Adjusting pressure to reach a target mean nearest-neighbour distance in WB (Cmcm)

This section finds the pressure at which the mean nearest-neighbour distance of WB (Cmcm) comes to 2.082 Å, within 0.002 Å, using calculations with r2SCAN in GPAW. Calculations are available only at 0, 5, 10 and 20 GPa.

The first run, at 0 GPa, gives 2.092 Å. So far the value is too high. It is known that pressure usually brings the atoms closer together, and this points to 5 GPa as the next setting. The calculation there gives 2.083 Å. The result is within the tolerance, and with that the search is complete after two runs.